Goal: the biaxial strain in the (110) plane that brings the volume per atom of V2CN (P4/mmm) to 8.9 Å³, within 0.1 Å³. Each run is a calculation with PBE in VASP 6.6.1. Runs are possible only at the following settings: -2.4, -1.6, -0.8 and 0 %.

Starting at -2.4 %, the calculation gives 8.5 Å³. The value so far is too low. Since stretching a crystal usually gives it more volume, the next run moves to -1.6 %, which gives 8.6 Å³. That moved toward the target without reaching it. Going further, to -0.8 %, gives 8.7 Å³. Still short of the target in the same direction. The run at 0 % gives 8.9 Å³. This lies within the tolerance of the target, so the search ends here.